The task is to find the share of Ga replaced by In that brings the lattice parameter b of AlGa (Pm) to 3.073 Å. A deviation of up to 0.009 Å is accepted. We use r2SCAN in the unnamed plane-wave code. The available settings are 0, 25, 75 and 100 %. No others can be used.

The first run, at 100 %, gives 3.100 Å.

The search started from an extreme setting. That run gave a value that was too high. All remaining settings therefore lie on one side. The next choice was 75 %, which gave 3.053 Å. Two neighbouring settings, 75 % and 100 %, bracket the target of 3.073 Å. Their results both fall outside the tolerance. No other settings lie between them. The best is 75 %, with 3.053 Å. Interpolating in a straight line gives about 86 %.